Screening of crystals that contain carbon for a target formation energy

From 10 crystals that contain carbon, a crystal with a formation energy of -1.034 eV/atom, within 0.060 eV/atom, was sought. Each candidate was calculated individually with PBEsol in VASP 6.6.1.

For each candidate, the volume per atom was already available from earlier calculations and is listed here.

| candidate | structure | volume per atom (Å³) |
|---|---|---|
| In2TeC | R3m | 24.38 |
| Hf2WCN2 | P3m1 | 11.20 |
| Mg2Fe3Co3C2 | P4mm | 10.57 |
| HfMo2C3 | P-3m1 | 10.75 |
| K6CO | P-6m2 | 29.46 |
| Hf4CrCN4 | R3m | 10.91 |
| Si5Sn2C3 | Cm | 15.96 |
| Mg2Ag2CS | P4mm | 17.40 |
| Zr2Nb2MoC5 | R-3m | 11.53 |
| Co3SnC | Pm-3m | 10.90 |

Earlier results for crystals that contain carbon had shown a tendency for those with a larger volume per atom to have a higher formation energy as well, and the search made use of this.

Starting with Hf4CrCN4, we obtained -1.517 eV/atom. The result was too low, so a crystal with a larger volume per atom was chosen next: Si5Sn2C3, with a volume per atom of 15.96 Å³. It gave 0.328 eV/atom. According to a linear estimate, the target corresponded to a volume per atom of about 12.23 Å³. The next candidate was Zr2Nb2MoC5 (11.53 Å³), which gave -0.577 eV/atom. The result was too high, so a crystal with a smaller volume per atom was chosen next: Hf2WCN2, with a volume per atom of 11.20 Å³. It gave -0.998 eV/atom. This crystal met the requirement, and the search ended after four runs.